For TiO2 (C2/m), we search for the pressure that yields a mean nearest-neighbour distance of 1.8668 Å within 0.0009 Å, running Buckingham calculations in LAMMPS. Only the settings 0, 2, 4 and 6 GPa enter the calculations, so the answer must come from among them.

A first run at 0 GPa returns 1.8849 Å. The current result is too high, and pressure usually brings the atoms closer together. The next run therefore uses 4 GPa and yields 1.8727 Å. A straight line through the last two runs reaches the target at about 5.9 GPa. The nearest available setting is 6 GPa, and it gives 1.8672 Å. The value now falls within the tolerance, which ends the search after three runs.